Among 8 crystals that contain silicon, we seek an effective electron mass of 0.592 mₑ, within 0.020 mₑ. Each trial is one mTASK calculation in VASP 6.6.1. A separate method, HSE06, was used to relax the structures first. From earlier calculations, the candidates have the following values of band gap.

```
candidate          band gap (eV)
Ag2SiTe3 (Cmc2_1)            1.4
Zn2SiO4 (Cmmm)               3.6
Cd2Si2AsP3 (C2)              2.3
SiO2 (P6_3/mmc)              9.1
SnSiO4 (P321)                4.3
CdCuAgSiTe4 (I-4)            1.2
Mg2SiSnAs4 (I-4)             2.2
CdSiP2 (I-42d)               2.3
```

Earlier results for crystals that contain silicon show that a larger band gap mostly goes with a larger effective electron mass. This guides the choice. The search begins with Mg2SiSnAs4, giving 0.487 mₑ. To bring the value up, we choose a larger band gap. Zn2SiO4 has 3.6 eV and gives 0.299 mₑ. Against the rule of thumb, Zn2SiO4 lands further from the target. Clearly band gap alone does not decide, and we continue. To bring the value up, we choose a larger band gap. SiO2 has 9.1 eV and gives 0.581 mₑ. This crystal meets the tolerance and ends the search.